I want to find which of the 14 crystals of four elements reaches an effective electron mass of 0.356 mₑ, within 0.040 mₑ. To answer this I calculate one candidate at a time with PBEsol in Quantum ESPRESSO. The candidates and their band gaps, taken from earlier calculations, are listed below.

```
candidate           band gap (eV)
MgZrAl2O6 (P4/mmm)           1.95
YScIn2N4 (Cm)                1.22
BeCdNCl (P3m1)               0.46
Cs2NaYBr6 (Fm-3m)            4.18
Zn2HgSeS2 (Imm2)             0.51
Mg2ZnCd2O5 (Cm)              0.82
BaAlSiH (P3m1)               0.61
CaLiGaP2 (I-4m2)             0.44
Hf2Si3GeN8 (Cm)              1.88
SrZnPF (P4/nmm)              0.81
ZnAgPO4 (I-4)                1.52
Al2Ga3Bi3O12 (R3)            1.95
MgZn3SeS3 (R3m)              1.58
Hf4NiPt3Ge4 (R3m)            0.77
```

For crystals of four elements, earlier results link a larger band gap to a larger effective electron mass in most cases. That guided which candidate I took.

Starting with MgZn3SeS3, I obtain an effective electron mass of 0.163 mₑ. The value lies below the target, which points to a larger band gap. The next candidate is MgZrAl2O6, with 1.95 eV, and it yields 0.660 mₑ. A linear estimate from the last two results points to a band gap near 1.72 eV. The closest remaining crystal is Hf2Si3GeN8, at 1.88 eV, which gives 0.358 mₑ. That matches the target of 0.356 mₑ, and the search ends after three runs.